We seek a crystal among 13 crystals that contain silicon with a band gap of 9.815 eV, within 0.300 eV. The band gap is computed for one candidate at a time. The calculations use GLLB-SC in GPAW 26.7.0. Before these calculations, the structures had been relaxed with r2SCAN. We already know the mean atomic mass of every candidate. The table lists these values.

\begin{tabular}{lr}
\hline
candidate & mean atomic mass (u) \\
\hline
Ba2Si (antifluorite) & 100.92 \\
MgZn3Si2Ge2N8 (P1) & 33.37 \\
ZrSi2O6 (C222) & 27.04 \\
SiSn (zinc blende) & 73.40 \\
SiS2 (P6\_222) & 30.74 \\
TaAlSiGeO8 (I-4m2) & 36.39 \\
SnSiO4 (Pc) & 35.13 \\
RuSi (P2\_13) & 64.58 \\
SiO2 (P4\_12\_12) & 20.03 \\
Si5Sn (Imm2) & 43.19 \\
SnSiO4 (P2\_1) & 35.13 \\
SiSnPb2P4 (I-4) & 85.64 \\
Si9Sn (I-4) & 37.15 \\
\hline
\end{tabular}

For crystals that contain silicon, mean atomic masses and band gaps mostly move in opposite directions in earlier results. So a higher mean atomic mass points to a smaller band gap. The choice follows this rule.

The first candidate is SiS2. Its band gap comes out as 3.634 eV.

This is too low. So a crystal with a lower mean atomic mass comes next. That is SiO2, with a mean atomic mass of 20.03 u. It gives 9.950 eV.

This crystal is the one we were looking for. The search ends.